The goal is a lattice parameter a of 4.022 Å for SnPbAs2 (R3m), within 0.008 Å. We look for the pressure that gives it. The runs use PBE+D3(BJ) in VASP. Nothing between the listed points is computed. The available settings are 0, 1, 2 and 4 GPa.

The search begins at 0 GPa, which gives 4.177 Å. The value came out too high. What we know is that pressure usually shortens the lattice parameters. So 1 GPa is the sensible next step. It gives 4.136 Å. Draw a straight line through the last two runs. It hits the target at about 3.8 GPa. The nearest setting we can use is 4 GPa, and it gives 4.018 Å. This meets the target 4.022 Å within the tolerance. No more runs are needed.